To find the biaxial strain in the (001) plane at which the phonon-limited resistivity at 300 K of ZrN (rock salt) comes to 13.7 μΩ cm within 0.1 μΩ cm, we ran r2SCAN calculations in the unnamed plane-wave code. Calculations could be set up at -3, -2, -1 and 0 % and at no other settings.

A first run was made at 0 % and gave 14.7 μΩ cm.

After the first run at the end of the range gave too high a value, the only settings left were on one side of it. We ran -1 % next. The result was 13.7 μΩ cm. With that, the target was met and the search was closed.